The band gap of GaAlSb2 (Cm) should come to 0.53 eV, within 0.01 eV. I search over the biaxial strain in the (001) plane, with r2SCAN in VASP. All structures had been relaxed with LDA first. My choice is limited to 0, +0.8, +1.6 and +2.4 %.

The first run, at +0.8 %, gives 0.61 eV. The value is too high, and one run gives no direction. Second run at +2.4 %: 0.45 eV.

A straight line through the last two runs reaches the target at about +1.60 %. The nearest setting available is +1.6 %, which gives 0.53 eV. That is within the tolerance, so I stop here.

The runs described above, in the order they were made:

```
strain (%),band gap (eV)
0.8,0.61
2.4,0.45
1.6,0.53
```